Finding the pressure that gives C (P6_3/mmc) a chosen lattice parameter a

This section looks for the pressure at which C (P6_3/mmc) has a lattice parameter a of 2.491 Å. A deviation of 0.001 Å is allowed. The calculations use LDA in SIESTA 5.4.2. Runs are possible only at the following settings: 0, 2, 4, 6 and 8 GPa.

The first run, at 0 GPa, gives 2.502 Å. So far the result is too high. Since pressure usually shortens the lattice parameters, the next setting should be 2 GPa. The run with 2 GPa gives 2.498 Å. I drew a straight line through the last two results. It meets the target at about 5.5 GPa. The nearest setting is 6 GPa, which gives 2.491 Å. The target of 2.491 Å is met within the tolerance. The search took three runs.